**Determination of the biaxial strain in the (0001) plane that yields a prescribed density of states near the Fermi level in TiAl (WC type)**

For TiAl (WC type), the biaxial strain in the (0001) plane giving a density of states near the Fermi level of 1.18 states/eV per atom within 0.01 states/eV per atom is searched for, using PBEsol as implemented in VASP. The settings considered here are restricted to -3, -2, -1 and 0 %.

At 0 %, a value of 1.21 states/eV per atom is obtained. The first calculation used the setting at one end of the range and gave a value above the target. The search was accordingly restricted to the remaining side, where -1 % yielded 1.16 states/eV per atom. Between the neighbouring settings -1 % and 0 %, the computed values pass the target of 1.18 states/eV per atom, but neither is within the tolerance. The smallest deviation is found for -1 %, at 1.16 states/eV per atom. Interpolating linearly between the two gives an estimate of about -0.6 % for the target.